At which biaxial strain in the (001) plane does the density of ZrSi2O6 (C222) reach 2.573 g/cm³, within 0.005 g/cm³? We answer this with calculations using SevenNet-0 in SevenNet. Runs are available at -2.4, -1.2, 0, +1.2 and +2.4 % and at no other settings.

To begin, we try 0 %. The result is 2.541 g/cm³. Our current value is too low. Because stretching a crystal usually lowers its density, the next run uses -2.4 %, and the result is 2.588 g/cm³. Drawing a straight line through the last two results, we expect the target near -1.6 %. We run at -1.2 %, the closest setting we can use, and get 2.564 g/cm³. The search ends without a match. The settings -2.4 % and -1.2 % sit next to each other, and the target of 2.573 g/cm³ falls between their results, yet both miss the tolerance. Of the two, -1.2 % comes closest with 2.564 g/cm³. If we draw a straight line between the two results, it meets the target at roughly -1.6 %.